### Share of Hf replaced by Zr required for a given mean nearest-neighbour distance in HfO2 (P2_1/c)

Target: mean nearest-neighbour distance of HfO2 (P2_1/c) equal to 2.0861 Å, within 0.0006 Å. The share of Hf replaced by Zr needed is found from r2SCAN calculations in the unnamed plane-wave code. Calculations can be carried out at 0, 25, 50, 75 and 100 % and at no other settings.

A first run at 75 % gives 2.0841 Å. Too low, but one run does not show which way to go. At 100 %, 2.0873 Å is obtained. Neither 75 % nor 100 % gives a result within the tolerance, although the target of 2.0861 Å lies between their results and no setting exists between the two. Closest result: 2.0873 Å, for 100 %. The target would be reached at about 91 % on a straight line between the two results.